Which of 10 crystals of two elements has a density of 4.24 g/cm³, within 0.50 g/cm³, is examined here with PBE in VASP 6.6.1, the density being calculated for one candidate at a time.

Each candidate's mean atomic mass, already known, is given in the table below.

| candidate | structure | mean atomic mass (u) |
|---|---|---|
| Cs3Re | Cu3Au type | 146 |
| PtAs2 | Pa-3 | 115 |
| ZrSi7 | P6/mmm | 36 |
| W7Si | Im-3m | 164 |
| LiW | Cmmm | 95 |
| NiPt5 | P-3m1 | 172 |
| CaTl2 | P4/nmm | 150 |
| SbO2 | C2/c | 51 |
| La3B2 | Pm-3m | 88 |
| SnC2 | I4/mmm | 48 |

Earlier results for crystals of two elements show that those with a higher mean atomic mass mostly have a higher density. This trend was used to guide the choice of candidates. For PtAs2, the first crystal calculated, the density comes out as 10.30 g/cm³. This result is too high, so a crystal with a lower mean atomic mass is taken next: SbO2, with a mean atomic mass of 51 u. It gives 6.35 g/cm³. To lower the result, a crystal with a lower mean atomic mass is selected: ZrSi7 (36 u). Its calculation yields 3.88 g/cm³. This crystal meets the target within the tolerance and is thus the one being looked for.